**Adjustment of pressure to reach a specified density for SnTe (Pnma)**

For SnTe (Pnma), the pressure yielding a density of 6.97 g/cm³ to within 0.04 g/cm³ is sought. rev-vdW-DF2 calculations with VASP are used for this purpose. Runs could be performed at 0, 1, 2, 3 and 4 GPa only.

A value of 6.83 g/cm³ results from the initial calculation at 2 GPa. The current value was too low. Given that pressure raises the density, a run at 3 GPa was carried out, and 6.99 g/cm³ was found. The target of 6.97 g/cm³ is thus met within the tolerance, and no further runs were required. Interpolation between the runs places a value of exactly 6.97 g/cm³ at about 2.87 GPa.